At what biaxial strain in the (001) plane does the minimum direct gap of SiGeO4 (I4_1md) reach 3.052 eV, to within 0.010 eV? We answer this with PBEsol calculations in GPAW 26.7.0. Since calculations could be done at -1, -0.5, 0, +0.5 and +1 % only, the question must be answered among these values.

At 0 %, the starting point, the result is 2.996 eV.

The value is below the target. With only one point we cannot tell the direction, so we try -1 % as well, which gives 3.118 eV.

From a straight line through the two latest points, the target should lie at roughly -0.46 %. A run at -0.5 %, the nearest setting to this, yields 3.055 eV.

The result is therefore acceptable and no further runs are needed.